## Search among crystals that contain indium for a given band gap

Goal: find which of 16 crystals that contain indium has a band gap of 2.17 eV, within 0.10 eV. The band gap is calculated for one candidate at a time with PBE0 in the unnamed code. The crystal structures had been relaxed with PBE before these calculations.

The mean atomic mass is already known for every candidate and is listed below.

| candidate | mean atomic mass (u) |
|---|---|
| Ga3InSb4 (R3m) | 101 |
| In2Tl2IBr2Cl (P4mm) | 120 |
| GaInN2 (R-3m) | 53 |
| Sc4AlInN6 (C2/m) | 34 |
| AlInP2 (R3m) | 51 |
| AlGaIn2O6 (R3) | 42 |
| HfTiInCuO6 (R3) | 50 |
| Sc2Ga2InN5 (Cm) | 41 |
| In3As2P (P3m1) | 88 |
| ZnInTlO4 (R3m) | 64 |
| In5AsP4 (Imm2) | 77 |
| Sc3InN4 (P4/mmm) | 38 |
| ScAl2InO6 (P2_1/c) | 31 |
| AlInO3 (R32) | 38 |
| InAlN2 (R3m) | 42 |
| YAlIn2N4 (Cm) | 50 |

For crystals that contain indium, earlier calculations found a smaller band gap mostly where the mean atomic mass is higher. The next candidate is picked on that basis. The search begins with Sc2Ga2InN5, whose band gap is 3.46 eV. That is too high, so the next candidate should have a higher mean atomic mass: ZnInTlO4, with 64 u, which gives 1.84 eV. Following a straight line through the last two results, a mean atomic mass of about 59 u should fit. GaInN2, with 53 u, is the nearest remaining and gives 2.17 eV. The calculation for GaInN2 gives 2.17 eV, which meets the target. Total: three runs.